**Nb2WCN2 (P3m1): strain along [0001] under uniaxial stress for a specified mean nearest-neighbour distance**

The strain along [0001] under uniaxial stress that brings the mean nearest-neighbour distance of Nb2WCN2 (P3m1) to 2.2079 Å ± 0.0009 Å is sought, using PBE in VASP. Permitted settings for the runs are -1.6, -0.8, 0, +0.8 and +1.6 %. Intermediate values are not available.

The search begins at +1.6 %, with a result of 2.2150 Å.

Stretching a crystal usually moves its atoms apart. As the value is too high, +0.8 % is the next setting to try. It gives 2.2106 Å.

From a straight line through the last two points, the target lies near +0.31 %. At 0 %, the nearest setting, the result is 2.2063 Å.

Look at 0 % and +0.8 %. No other setting lies between them. The target of 2.2079 Å falls between their results. But both results miss the tolerance. So the search ends with 0 % as the closest, at 2.2063 Å. Drawing a straight line between the two results gives about +0.30 %.